Finding the strain along the line at right angles to a shortest lattice vector under uniaxial stress that gives ZrMo2O8 (single layer) a chosen minimum direct gap

We want to know at which strain along the line at right angles to a shortest lattice vector under uniaxial stress the minimum direct gap of ZrMo2O8 (single layer) comes to 3.366 eV, allowing a deviation of 0.004 eV. Calculations with PBEsol in Quantum ESPRESSO 7.5 give the answer. The runs can only be made at the following settings: 0, +0.8, +1.6 and +3.2 %.

The search begins with a run at 0 %, which gives 3.383 eV. The first run was made at an extreme setting, and the result was above the target. This leaves settings on one side only. We therefore try +1.6 % next and obtain 3.346 eV. A linear estimate from the last two runs puts the target near +0.74 %. The nearest setting we can use is +0.8 %. It gives 3.366 eV. This is within the tolerance, so the search ends after three runs.